Tuning the density of CoNi3Pt2Si6 (P4mm) through the biaxial strain in the (001) plane

Here is our question. At which biaxial strain in the (001) plane does the density of CoNi3Pt2Si6 (P4mm) reach 8.977 g/cm³, within 0.010 g/cm³? We answer it with PBEsol calculations in VASP. Only the following settings can be chosen for a run: -1, -0.5, 0, +0.5 and +1 %.

Our starting point is +0.5 %. There the calculation gives 8.798 g/cm³. The current value is too low. Here the physics helps, since stretching a crystal usually lowers its density. The next setting is therefore 0 %. It gives 8.858 g/cm³. Draw a straight line through the last two runs. It reaches the target at about −0.99 %. The nearest available setting is −1 %, which gives 8.970 g/cm³. This is within the tolerance. So the search stops here.